### Target lattice parameter a of In2CoCu (P-6m2) and the pressure that yields it

Using UPET 0.3.1 with PET-OMat-S, we locate the pressure at which In2CoCu (P-6m2) reaches a lattice parameter a of 3.1082 Å to within 0.0070 Å. The available settings are limited to 0, 3, 6, 9 and 12 GPa.

A first run at 9 GPa gives a value of 2.9984 Å. So far the result is too low. From physics, pressure usually shortens the lattice parameters. This points to 3 GPa, and the run gives 3.0637 Å. From a straight line through the two most recent runs, the target lies at roughly -1.1 GPa. At 0 GPa, the closest available setting, we find 3.1085 Å. The result meets the target of 3.1082 Å within the tolerance, so the search stops after three runs.

All runs from the procedure above appear in the following table in the order we carried them out.

```
pressure (GPa)	a (Å)
9	2.9984
3	3.0637
0	3.1085
```